**Finding a crystal with a target maximum zone-centre phonon frequency without LO shift among crystals that contain silver**

The task is to find which of 11 crystals that contain silver has a maximum zone-centre phonon frequency without LO shift of 287.37 cm⁻¹, within 10.00 cm⁻¹. The maximum zone-centre phonon frequency without LO shift is calculated for one candidate at a time with MACE-MPA-0 in MACE. The following table gives the known mean atomic mass of each candidate.

\begin{tabular}{lr}
\hline
candidate & mean atomic mass (u) \\
\hline
Hf2Ag2O5 (P4/mmm) & 72.5 \\
TiAg2HgO4 (P-3m1) & 66.0 \\
InAgAuPd3 (P3m1) & 123.2 \\
NiCu2Ag (R3m) & 73.4 \\
Al2CuAg (P3m1) & 56.3 \\
AlCuAgPt (Pmmm) & 98.4 \\
Ni3Ag3Sn2 (Pm) & 92.1 \\
Ca2GaAgTe4 (I-42m) & 96.0 \\
TlAgTe (P-6m2) & 146.6 \\
AgMo (R-3m) & 101.9 \\
Sc2CuAgS4 (I-4) & 48.7 \\
\hline
\end{tabular}

To choose the next candidate, the workflow relies on earlier results for crystals that contain silver: in these, a higher mean atomic mass mostly comes with a lower maximum zone-centre phonon frequency without LO shift. The first candidate is InAgAuPd3, and its maximum zone-centre phonon frequency without LO shift comes out as 157.93 cm⁻¹. Too low, so we choose a lower mean atomic mass. The next candidate is AgMo (101.9 u), which gives 156.53 cm⁻¹. Against the rule of thumb, AgMo takes us further from the target. Clearly other factors matter besides the mean atomic mass, so the search continues. Since the value is too low, we pick NiCu2Ag, whose mean atomic mass is lower at 73.4 u. The calculation gives 239.53 cm⁻¹. A straight line through the last two results puts the target at a mean atomic mass of about 57.0 u. Of the candidates left, Al2CuAg comes nearest (56.3 u), and it gives 285.18 cm⁻¹. Its result is within the tolerance, so the search stops here with this crystal as the answer.